The aim is to find, among 12 crystals that contain cobalt, one with a density of states near the Fermi level of 1.95 states/eV per atom to within 0.04 states/eV per atom. Candidates are calculated one after another using SOGGA in VASP.

The following table lists the volume per atom of each candidate, known from earlier calculations.

```
candidate,structure,volume per atom (Å³)
CoCu2GeSe4,I-42m,20.323
CoNi3,Cu3Au type,10.292
CoO,rock salt,8.931
Al4GaCo5,P4/mmm,11.235
Al4CoNi2Cu,Pmmm,11.831
Al4CoNi2Ir,Pmmm,12.033
NbCo6Mo,P4/mmm,11.367
CoSn,NiAs type,16.274
Nb5Co4W,P4/mmm,14.207
AlGaCo2,Heusler,11.258
CdCoO2,P4/nmm,11.193
TaCo5,C2/m,11.216
```

Previous results show a trend within crystals that contain cobalt: a larger volume per atom mostly goes with a lower density of states near the Fermi level. The search uses this to choose.

1. Calculation begins with CdCoO2, which gives 0.77 states/eV per atom.
2. Since the result falls short of the target, the next candidate is CoO, with a smaller volume per atom of 8.931 Å³. Its result is 1.97 states/eV per atom.

In total two runs were needed to find the crystal that was looked for.